**Biaxial strain in its plane as a handle on the film height of AlCuAsI (single layer)**

I looked for the biaxial strain in its plane that brings the film height of AlCuAsI (single layer) to 3.944 Å, within 0.005 Å, using PET-OMat-S in UPET. For reference, the setup only allows runs at 0, +1.2, +2.4 and +4.8 %.

At 0 %, the first calculation comes out at 4.051 Å. That first value was too high, and because it came from the setting at the edge of the range, there's just one direction left to try. +1.2 % came next and gave 4.021 Å. From the last two runs, a linear estimate gives about +4.3 %. The next run is at +4.8 %, the closest setting available, and it gives 3.942 Å. That sits within the tolerance of the target, so no further runs are needed. Total: three runs.